Using PBEsol in SIESTA, I vary the pressure until the band gap of NaBiO3 (R-3) is 1.055 eV to within 0.005 eV. For this, I am restricted to runs at 0, 1.5, 3, 4.5 and 6 GPa.

At 0 GPa the result is 0.952 eV. My starting point was already at the end of the range, and the result there was too low. That leaves only one direction to go, so the next run was 3 GPa, which gave 1.014 eV.

Drawing a straight line through the last two points puts the target near 5.0 GPa. At 4.5 GPa, the nearest available, the result is 1.037 eV. The last two runs, joined by a straight line, point to about 5.7 GPa. The closest I can take is 6 GPa, which gives 1.054 eV. Close enough to 1.055 eV. Search done.